To find where the mean nearest-neighbour distance of Co3SnC (Pm-3m) comes to 2.0621 Å, within 0.0020 Å, we vary the biaxial strain in the (001) plane and calculate each setting with PET-OMat-S in UPET 0.3.1. Each candidate setting must come from this list: -2.4, -1.2, 0, +1.2 and +2.4 %.

A first calculation at −2.4 % yields 2.0471 Å.

The current value is too low. It is known that stretching a crystal usually moves its atoms apart, so the search shifts to 0 % and finds 2.0789 Å.

A straight line through the last two runs reaches the target at about −1.3 %. The nearest available setting is −1.2 %, and it gives 2.0629 Å.

That is within the tolerance, so the search stops here.